Tuning the maximum zone-centre phonon frequency without LO shift of BC2N (P222_1) by pressure

The aim is to find the pressure at which the maximum zone-centre phonon frequency without LO shift of BC2N (P222_1) reaches 1230.8 cm⁻¹, within 1.0 cm⁻¹. Calculations with PBE in VASP 6.6.1 are used to answer this. Because the runs were restricted to 0, 2, 4 and 6 GPa, intermediate settings are not considered here.

For the first run, at 6 GPa, the value obtained is 1244.1 cm⁻¹. Because the opening run at the extreme end of the range already produced a value above the target, the search could move in one direction only. At 4 GPa the result was 1237.8 cm⁻¹. According to a linear estimate from the last two runs, the target lies at about 1.8 GPa. A run at the nearest available setting, 2 GPa, gives 1231.4 cm⁻¹. The result is close enough to the target value of 1230.8 cm⁻¹, so the search ends after three runs.